**Dependence of the volume per atom of Ba3HfSn2O9 (P4/mmm) on the strain along [110] under uniaxial stress**

This section determines the strain along [110] under uniaxial stress that brings the volume per atom of Ba3HfSn2O9 (P4/mmm) to 14.143 Å³, to within 0.007 Å³, using PBEsol as implemented in VASP 6.6.1. Calculations are available only at the settings -1, -0.5, 0, +0.5 and +1 %.

At 0 %, the first calculation yields 14.106 Å³.

At this stage the value was too low. It is known that stretching a crystal usually gives it more volume. The search therefore turned to +0.5 %, and the result was 14.142 Å³.

This meets the target of 14.143 Å³ within the tolerance, and the search concludes after two runs.